Finding a crystal with a chosen band gap among crystals of three elements

The task is to pick from 11 crystals of three elements the one whose band gap comes within 0.1 eV of 3.0 eV. Calculations with HSE06 in the unnamed code are run for one candidate at a time. We start from what earlier calculations have already established, namely the formation energy of each candidate, given in the table that follows.

```
candidate,formation energy (eV/atom)
Ti3Ru2W (P4/mmm),-0.626
SrCaO2 (P4/mmm),-2.830
VMo3N4 (P-3m1),-0.583
Ga3In2N5 (R3m),-0.217
PdPt3Si8 (C2/m),-0.444
NbWMo2 (F-43m),-0.067
MgHgS2 (P3m1),-0.903
Ba5SeS4 (C2/m),-2.310
AgPd2Sn (Heusler),-0.531
SrZn2O3 (Cmmm),-1.725
Zn2SeO (P-4m2),-1.062
```

For crystals of three elements, earlier results indicate that formation energy and band gap mostly run against each other. A higher formation energy tends to mean a smaller value of band gap, and we let this steer the search. Beginning with SrCaO2, we find 4.9 eV. This is too high, so we turn to a crystal with a higher formation energy: SrZn2O3, whose formation energy is -1.725 eV/atom. It gives 1.8 eV. A straight line through the last two results puts the target at a formation energy of about -2.153 eV/atom. Of the candidates left, Ba5SeS4 comes nearest with -2.310 eV/atom, and it gives 3.0 eV. We have therefore found the crystal we were looking for, after three runs in total.